At which share of O replaced by S does the mean nearest-neighbour distance of CdO (rock salt) reach 2.506 Å, to within 0.020 Å? Calculations with PBEsol in the unnamed plane-wave code answer this. No setting other than 0, 25, 50, 75 and 100 % can be run.

First run at 75 %: the result is 2.625 Å. The value is above the target. With only one run the direction is unclear, so 25 % is tried next, giving 2.446 Å. A straight line through the last two runs reaches the target at about 42 %. The nearest available setting, 50 %, gives 2.501 Å. This lies close enough to the target of 2.506 Å, and the search stops after three runs.

Table of runs, in order of calculation.

```
share replaced (%)  mean nearest-neighbour distance (Å)
75                                                2.625
25                                                2.446
50                                                2.501
```